### A target effective electron mass among crystals of space group P1 that contain nitrogen

Among 11 crystals of space group P1 that contain nitrogen, we look for one with an effective electron mass of 0.580 mₑ within 0.010 mₑ. LDA calculations in VASP 6.6.1 handle one candidate after the other. From earlier calculations, the band gap of every candidate is known:

\begin{tabular}{lr}
\hline
candidate & band gap (eV) \\
\hline
Y2AlGa2InN6 & 2.32 \\
Si3Ge9N16 & 3.12 \\
Mg4SiGe3N8 & 3.35 \\
Zn4Si3GeN8 & 3.30 \\
ScAlGa2In2N6 & 1.95 \\
Si2GeN4 & 3.86 \\
Mg4Si3GeN8 & 3.92 \\
Zn4SiGe3N8 & 2.46 \\
ZrSi2GeN4O2 & 3.33 \\
Y2Sc6AlInN10 & 0.36 \\
Si9Ge3N16 & 4.07 \\
\hline
\end{tabular}

Earlier results for crystals of space group P1 that contain nitrogen show that those with a larger band gap mostly have a larger effective electron mass. This guides the choice among the candidates.

First, we calculate Si3Ge9N16 and obtain 0.341 mₑ. Since the value is too low, we move to a larger band gap and calculate Si2GeN4 (3.86 eV), which yields 0.504 mₑ. Too low, so we choose Si9Ge3N16, whose band gap is larger at 4.07 eV. Its result is 0.574 mₑ. This is the crystal the search looks for, so the search stops.